Reaching a target mean nearest-neighbour distance in SnGeSiC (R3m) by varying the strain along [0001] under uniaxial stress

The task is to find the strain along [0001] under uniaxial stress that brings the mean nearest-neighbour distance of SnGeSiC (R3m) to 2.0858 Å, within 0.0007 Å. Each run is a MACE-MPA-0 calculation in MACE. Only the settings -2, -1, 0, +1 and +2 % are open to us.

The starting point is 0 %. There the value is 2.0917 Å. So far the value is too high. We know that stretching a crystal usually moves its atoms apart. The search therefore moves to -1 %. The result is 2.0887 Å. Draw a straight line through the last two results. It meets the target near -2.0 %. We run the nearest setting, -2 %, and get 2.0859 Å. That result is close enough to the target of 2.0858 Å. The search stops here.